**Matching a wanted density of states near the Fermi level within films that contain lanthanum**

Using VASP with PBE, we calculate the density of states near the Fermi level of 11 films that contain lanthanum one by one until one comes to 1.9 states/eV per atom, within 0.1 states/eV per atom.

Known values of the mean nearest-neighbour distance, from earlier calculations, are as follows:

```
candidate       crystal structure                     film  mean nearest-neighbour distance (Å)
LaAs(110)               rock salt                   10.9 Å                                 3.02
LaCuSbO(100)               P4/nmm                    8.2 Å                                 2.41
LaC2(001)                  I4/mmm                    6.6 Å                                 1.70
LaY(10-10)              NiAs type                    9.6 Å                                 3.58
LaMgAlAu(110)               F-43m                   12.7 Å                                 2.98
LaRu2P2(101)               I4/mmm                    3.8 Å                                 2.42
LaCoSi(100)                     –   8 Å, Si at the surface                                 2.46
LaLu(0001)                      –  11 Å, La at the surface                                 3.46
La3Sn(111)             Cu3Au type                    8.7 Å                                 3.42
LaZnNi(10-10)               P-62m                   12.6 Å                                 2.71
LaPt2SiGe(100)             P4/nmm                    4.4 Å                                 2.55
```

Earlier results for films that contain lanthanum show that those with a larger mean nearest-neighbour distance mostly have a higher density of states near the Fermi level. This guides the choice of candidates. The calculation for LaAs(110), the first candidate, yields a density of states near the Fermi level of 0.3 states/eV per atom. The result falls short of the target. We move to a larger mean nearest-neighbour distance and take LaY(10-10) (3.58 Å), which yields 2.0 states/eV per atom. This crystal falls within the tolerance and is therefore the match. The search took two runs.